This part asks at which pressure the lattice parameter c of HfSn3S8 (P-4m2) comes to 14.04 Å, with a tolerance of 0.06 Å. To answer this, calculations were run with r2SCAN+D3(BJ) in VASP. Only a fixed set of settings is available for the runs, namely 0, 1.5, 3, 4.5 and 6 GPa.

At 1.5 GPa, the first calculation gives 14.59 Å. Because pressure usually shortens the lattice parameters, and the value at this point is too high, it makes sense to move to 3 GPa. This run gave 14.28 Å. Following a straight line through the last two points, the target should be reached at about 4.2 GPa. At 4.5 GPa, the closest setting available, the result is 14.06 Å. Since this lies within the tolerance, no further runs are needed.

For reference, the runs described so far are summarised below in the order in which they were done.

```
pressure (GPa)  c (Å)
1.5             14.59
3               14.28
4.5             14.06
```